Using r2SCAN in the unnamed code, we calculate the electronic permittivity of 11 crystals of three elements one at a time until one reaches 2.313, within 0.200. The calculations use crystal structures that had already been relaxed with another method, PBEsol. For reference, the table lists the minimum direct gap of each candidate, taken from earlier calculations.

```
candidate         minimum direct gap (eV)
MgZnTe2 (P-4m2)                      2.16
Bi4SeS5 (P2_1/m)                     1.38
ZrSi2N4 (R3m)                        2.62
Na2ClF (R-3m)                        5.00
BC2N (P222_1)                        2.47
TiSn3O8 (I-42m)                      2.68
MgSiN2 (Pna2_1)                      5.14
SrCa2F6 (P-3m1)                      8.03
AlCuSe2 (R-3m)                       2.13
Si2GeN4 (R3m)                        3.21
TaCu3S4 (P-43m)                      2.53
```

Earlier results for crystals of three elements show that those with a larger minimum direct gap mostly have a lower electronic permittivity, and we use this to guide the choice of the next candidate.

The search starts with Si2GeN4, for which the result is 5.347. The value is too high. A larger minimum direct gap should help, so we take MgSiN2, whose minimum direct gap is 5.14 eV, and obtain 4.085. A linear estimate based on the last two results gives a minimum direct gap of about 7.85 eV, and SrCa2F6, with 8.03 eV, is closest among the remaining candidates. Its result is 2.192. The search is thus finished after three runs, since this crystal is the one we set out to find.